The question here is at which pressure the mean nearest-neighbour distance of Al2BN3 (P6_3mc) reaches 1.709 Å, within 0.001 Å. Calculations with PET-MAD-S 1.6 in UPET are used to answer it. Within this work, runs are possible at 0, 4, 8 and 12 GPa and at no other settings.

At 0 GPa, the first run yields 1.718 Å.

It is known that pressure usually brings the atoms closer together. With the present value too high, the next run therefore uses 4 GPa, which yields 1.710 Å.

Since this result is close enough to the target of 1.709 Å, the search ends.